## Density of states near the Fermi level among crystals of space group Pmmm

We look for a crystal with a density of states near the Fermi level of 1.30 states/eV per atom, allowing 0.03 states/eV per atom. There are 11 candidates, all crystals of space group Pmmm. The calculations use rev-vdW-DF2 in VASP, one candidate at a time. The geometries used here were relaxed with another method, PBEsol.

The table below gives the known mean atomic mass of each candidate.

| candidate | mean atomic mass (u) |
|---|---|
| Fe2Ni3Pt3 | 109 |
| TiTaSiGe | 82 |
| NbCoAgRu | 90 |
| Nb4AlGa3 | 76 |
| MnCoNiPt | 92 |
| CoNiPtRu | 103 |
| HfTiSiGe | 82 |
| NbCoCuAg | 81 |
| CoNiPtW | 124 |
| TiNbSiGe | 60 |
| Mn4AlGa3 | 57 |

Earlier results for crystals of space group Pmmm help here. In these, the density of states near the Fermi level is mostly higher when the mean atomic mass is higher. The first candidate is MnCoNiPt. Its density of states near the Fermi level comes out as 1.12 states/eV per atom. This is too low, so we need a higher mean atomic mass. Fe2Ni3Pt3 has 109 u. Its result is 0.93 states/eV per atom. The rule of thumb did not hold for Fe2Ni3Pt3. Its result moved away from the target. The mean atomic mass is not all that counts. The search goes on. With the result too low, CoNiPtW follows, having a higher mean atomic mass of 124 u. It gives 1.32 states/eV per atom. The search ends with CoNiPtW. Its value of 1.32 states/eV per atom meets the target.